Determination of the strain along [11-20] under uniaxial stress that sets the mean nearest-neighbour distance of Si3Sn (P3m1)

To find the strain along [11-20] under uniaxial stress giving Si3Sn (P3m1) a mean nearest-neighbour distance of 2.4062 Å (tolerance 0.0002 Å), a series of LDA calculations was run in VASP 6.6.1. Settings other than -1.6, -0.8, 0, +0.8 and +1.6 % cannot be run.

The search starts at 0 %, with a result of 2.4049 Å. Stretching a crystal usually moves its atoms apart, and the value so far is too low. The next run accordingly uses +1.6 % and yields 2.4061 Å. The result is within the tolerance, so no further runs are needed. Total: two runs.